### Screening crystals of space group Cmmm by their formation energy

Which of these 11 crystals of space group Cmmm has a formation energy of -0.42 eV/atom, within 0.10 eV/atom? The formation energy is calculated for one candidate at a time with r2SCAN in the unnamed plane-wave code.

From earlier calculations, we already know the mean nearest-neighbour distance of every candidate. The table lists them.

```
candidate   mean nearest-neighbour distance (Å)
TaNbO5                                     1.91
TiTaSi2                                    2.57
TaMo                                       2.74
Sr3Zr2SnO9                                 2.21
NbW                                        2.79
AgBiF4                                     2.29
AuBiF4                                     2.28
ZrInCdNi2                                  2.59
CaZr2PbO6                                  2.19
Hf2VWO8                                    1.97
ZrRu2Pb3O9                                 2.13
```

In earlier results for crystals of space group Cmmm, the formation energy was mostly higher where the mean nearest-neighbour distance was larger. This helps decide which candidate to try.

For TaNbO5, the first candidate, the calculation gives -2.82 eV/atom. The value falls short, so we pick TiTaSi2, with a larger mean nearest-neighbour distance of 2.57 Å. Its result is -0.38 eV/atom. That matches -0.42 eV/atom within the tolerance, so this is our crystal.